Our target is a density of 7.16 g/cm³ for MnSe2 (Pa-3), within 0.02 g/cm³. We vary the biaxial strain in the (001) plane and calculate each setting with PBEsol in the unnamed code. At present the workflow accepts just the settings 0, +1, +2 and +3 %.

We start at 0 % and get 7.27 g/cm³. The result so far is too high. Since stretching a crystal usually lowers its density, the search moves to +1 %, which gives 7.15 g/cm³. This is within the tolerance, so the search ends. By interpolation, the setting for exactly 7.16 g/cm³ is about +0.92 %.